Finding the right number of layers for a chosen electron affinity in SiS2 (P4_2/nmc)

The aim here is to find the number of layers at which SiS2 (P4_2/nmc) has an electron affinity of 3.883 eV, give or take 0.007 eV, using calculations with r2SCAN+D3(BJ) in VASP 6.6.1. The choice is limited, as the calculations can be carried out only at 1, 2, 3 and 4 layers.

We begin at 2 layers, which yields 3.844 eV. That is too low, and a single run does not show which way to go, so a second is made at 3 layers. It gives 3.879 eV. Close enough to the target of 3.883 eV, that result ends the search.